The task: find, among 14 crystals that contain titanium, a crystal whose electron–phonon coupling constant comes within 0.020 of 0.466. The unnamed code computes one candidate after the other with PBEsol. The following table collects the Drude plasma energy of each candidate, as known from earlier calculations.

```
candidate  structure  Drude plasma energy (eV)
Ti3AlRu2      P4/mmm                     2.797
TiMo2      CdI2 type                     6.145
Ti3InC         Pm-3m                     2.832
YTiGa         P4/nmm                     2.631
ZrTiIrMo       F-43m                     5.150
TiTaW2          P4mm                     6.758
TiGa          P4/mmm                     4.974
TiB2          P6/mmm                     3.588
Ti2VC3        I4/mmm                     4.470
TiNbPtRu        P4mm                     3.865
Zr2TiN3        P-3m1                     7.310
TiTaMo          P3m1                     5.044
ScTi5          P-62m                     2.917
TiGe            Cmcm                     2.725
```

Earlier results for crystals that contain titanium show that those with a higher Drude plasma energy mostly have a larger electron–phonon coupling constant as well. This trend guides the choice of candidates.

The first candidate is TiTaW2, and its electron–phonon coupling constant comes out at 0.745. To bring the value down, we try Ti2VC3, with a Drude plasma energy of 4.470 eV, which is lower. It returns 0.609. Since the value lies above the target, we choose ScTi5 for its lower Drude plasma energy, 2.917 eV. Its result is 0.474. This crystal fits the target, and the search finishes after three runs.